Searching crystals that contain oxygen for a target band gap

Search among 14 crystals that contain oxygen for one with a band gap of 2.018 eV, with a tolerance of 0.200 eV. The band gap of each candidate is calculated in turn, with G0W0@PBE in VASP. No relaxation was part of these runs. The structures had already been relaxed with PBEsol. The mean atomic mass of each candidate is already known and is listed below.

```
candidate,mean atomic mass (u)
CaLi2SiO4 (I-42m),18
ScInAg2O4 (P-3m1),55
Ba2AlSbO6 (Fm-3m),52
HfTiO4 (Pnc2),48
Sr2SnO4 (I4/mmm),51
RuSO (Pmn2_1),50
ZrSiO4 (Cmmm),31
MgHfB2O6 (R-3),32
ScNbO4 (Pc),34
BaTiB2O6 (R-3),30
Sc2GaInO6 (P-3m1),37
KCNO (R3m),20
BaTi2PbO6 (Pmm2),54
CO2 (P3_121),15
```

Among crystals that contain oxygen, a higher mean atomic mass has mostly gone with a smaller band gap in earlier results, so the choice is made with that in mind.

First candidate: CO2, with a band gap of 9.086 eV.

Above target, so the next pick is ScInAg2O4, whose mean atomic mass, 55 u, is higher. Result: 1.948 eV.

Found it. This crystal meets the tolerance after two runs.